## Which share of Ge replaced by C brings the lattice parameter a of SiGe (zinc blende) to a set value?

At which share of Ge replaced by C does the lattice parameter a of SiGe (zinc blende) reach 4.6616 Å, within 0.0600 Å? You answer this with optB88-vdW calculations in CP2K. For this task, you pick your runs from 0, 25, 75 and 100 % and from nothing else.

The first run, at 0 %, gives 5.6124 Å.

The first value is too high, and the setting behind it already lies at the edge of the range. The remaining candidates all lie on one side, and 25 % comes next. It yields 5.3012 Å.

A straight line through the two latest points meets the target at roughly 76 %. At 75 %, the nearest setting, the result is 4.6940 Å.

With this result the search is complete.